Which of 12 crystals that contain germanium has a density of 5.4 g/cm³, within 0.1 g/cm³? I worked through them one at a time with r2SCAN+rVV10 calculations in the unnamed plane-wave code.

I started from the mean atomic mass, which is known for all candidates:

| candidate | structure | mean atomic mass (u) |
|---|---|---|
| GeSe | GeS type | 75.8 |
| GeSb2Te4 | I422 | 118.1 |
| GeSnH6 | P4/mmm | 24.7 |
| Ge2Sb2Te5 | P-3m1 | 114.1 |
| GeSb2Te4 | P2/m | 118.1 |
| Ga2GeO4 | P-42m | 39.4 |
| SiGeS4 | Cmmm | 38.2 |
| Rh2Ge | Pnma | 92.8 |
| BeGeSb2 | Pmn2_1 | 81.3 |
| HgGeCl4 | I-4 | 69.2 |
| BaAlGe | P-6m2 | 79.0 |
| GeSnH6 | R-3m | 24.7 |

Among crystals that contain germanium, a higher mean atomic mass has mostly gone with a higher density in earlier results. I relied on that when picking candidates.

I started with GeSb2Te4 (P2/m), which gives 6.3 g/cm³. Since the value is too high, the next choice is Rh2Ge, whose mean atomic mass is lower at 92.8 u. The result is 11.2 g/cm³. That result for Rh2Ge goes against the trend, so the mean atomic mass alone doesn't decide it. I continued from this point. Since the value is too high, the next choice is GeSnH6 (P4/mmm), whose mean atomic mass is lower at 24.7 u. The result is 5.1 g/cm³. The value is too low, so SiGeS4 is tried next for its higher mean atomic mass of 38.2 u. It gives 3.4 g/cm³. That result for SiGeS4 goes against the trend, so the mean atomic mass alone doesn't decide it. I continued from this point. To bring the value up, GeSe is chosen for its higher mean atomic mass (75.8 u). Result: 5.3 g/cm³. This crystal is the one I was searching for.